### Finding the pressure at which Ag2I3 (R-3c) reached the mean nearest-neighbour distance we wanted

The question was at which pressure the mean nearest-neighbour distance of Ag2I3 (R-3c) would reach 2.9046 Å, within 0.0040 Å, and we answered it with r2SCAN calculations in VASP. Only the settings 0, 1.5, 3 and 4.5 GPa are admissible for the calculations.

To begin with we ran at 0 GPa, and the result was 2.9685 Å.
Since pressure usually brings the atoms closer together, and our value was too high, we went to 1.5 GPa next. It came out at 2.9329 Å.
Going by a straight line through the two latest results, the target sat at roughly 2.7 GPa. The closest setting on offer was 3 GPa, which came out at 2.9073 Å.
So we had hit the target within the tolerance and stopped.